Which of 10 films with (110) faces has an ionisation energy of 4.564 eV, within 0.060 eV? This was determined by calculating the ionisation energy of one candidate at a time in SIESTA 5.4.2 with WC. Structural relaxation was done separately with PBEsol, and the relaxed structures were used as input.

From earlier calculations, band gap is available for every candidate and is given in the table below.

| candidate | crystal structure | film | band gap (eV) |
|---|---|---|---|
| ScPdSb(110) | half-Heusler | 8.9 Å | 0.145 |
| HgSe(110) | zinc blende | 10.9 Å | 0.531 |
| HgS(110) | zinc blende | 8.4 Å | 1.004 |
| LaTaN2O(110) | Fmmm | 8.4 Å | 1.087 |
| Sc3In2N5(110) | C2/m | 9.1 Å | 0.749 |
| In2AsP(110) | – | 9 Å, P at the surface | 1.000 |
| TiRhAs(110) | – | 8 Å, As at the surface | 0.167 |
| GaCuTe2(110) | I-42d | 6.4 Å | 0.268 |
| SiC(110) | zinc blende | 9.2 Å, H-capped | 1.949 |
| ZrHfO4(110) | I4_1/a | 5.4 Å | 2.846 |

Previous results on films with (110) faces were used as a guide. For these, a larger band gap has mostly been accompanied by a higher ionisation energy.

1. A first calculation for ZrHfO4(110) yields 5.110 eV.
2. To bring the result down, SiC(110) was tried, having a smaller band gap of 1.949 eV. It gives 5.117 eV.
3. Against expectation from band gap, the result for SiC(110) is further off. Thus band gap is not all that counts, and the search proceeds. As the result is above the target, LaTaN2O(110) was chosen next for its smaller band gap (1.087 eV). This gives 4.553 eV.

The search therefore stops here, since this is the crystal that was sought.